The task: among 11 sheets that contain indium, find one with a minimum direct gap of 1.923 eV, give or take 0.060 eV. Each candidate is calculated separately with r2SCAN+D3(BJ), using GPAW.

Earlier calculations give the mean nearest-neighbour distance for each candidate, as listed here.

| candidate | form | mean nearest-neighbour distance (Å) |
|---|---|---|
| GaInSe2 | parallel, Se over Ga | 2.554 |
| In2SeS | parallel, S over a hollow | 2.582 |
| Ga2In2SeS3 | single layer | 2.394 |
| GaInTe2 | single layer | 2.677 |
| InS | 2 layers | 2.519 |
| InSbTe2Se | 2 layers | 2.918 |
| GaInS2 | single layer | 2.432 |
| In2Te5 | single layer | 2.805 |
| Ga5InTe6 | 2 layers | 2.572 |
| In2Se3 | single layer | 2.700 |
| GaIn5Se6 | 2 layers | 2.591 |

For sheets that contain indium, earlier results show the mean nearest-neighbour distance and the minimum direct gap mostly moving in opposite directions, so a larger mean nearest-neighbour distance suggests a smaller minimum direct gap. That guides our choice. As a first try we take GaIn5Se6. The calculated minimum direct gap is 1.562 eV. This is too low, so a crystal with a smaller mean nearest-neighbour distance is chosen next: InS, with a mean nearest-neighbour distance of 2.519 Å. It gives 1.901 eV. This crystal fits the target, and the search is done.